This search targets a band gap of 3.963 eV, within 0.200 eV, among 12 crystals of space group C2/m. Each candidate is calculated separately with HSE06 in VASP. Before the calculations, each crystal structure was relaxed with PBEsol. Known values of mean atomic mass for the candidates are as follows.

```json
[
  {"candidate": "NaCuO2", "mean atomic mass (u)": 29.63},
  {"candidate": "ScInSi2O7", "mean atomic mass (u)": 29.81},
  {"candidate": "Ba3V4Pb3S16", "mean atomic mass (u)": 67.32},
  {"candidate": "Na7LiO8", "mean atomic mass (u)": 18.49},
  {"candidate": "Sc2Ti2Se7", "mean atomic mass (u)": 67.13},
  {"candidate": "Y2ScInN4", "mean atomic mass (u)": 49.20},
  {"candidate": "Li3Al2GaO6", "mean atomic mass (u)": 20.04},
  {"candidate": "V2ZnCdO7", "mean atomic mass (u)": 35.61},
  {"candidate": "HgN2", "mean atomic mass (u)": 76.20},
  {"candidate": "CrAgO2", "mean atomic mass (u)": 47.97},
  {"candidate": "TiZnO3", "mean atomic mass (u)": 32.25},
  {"candidate": "TaZnCdN3", "mean atomic mass (u)": 66.79}
]
```

Among crystals of space group C2/m, previous calculations indicate that those with a higher mean atomic mass tend to have a smaller band gap. The search uses this trend.

1. For Y2ScInN4, the first candidate, the band gap comes out as 1.986 eV.
2. This is too low, so a crystal with a lower mean atomic mass follows: NaCuO2, with 29.63 u. It gives 2.490 eV.
3. The result falls short of the target. We turn to Na7LiO8, whose mean atomic mass is lower at 18.49 u, and obtain 4.017 eV.

This crystal meets the target of 3.963 eV within the tolerance, so the search stops here.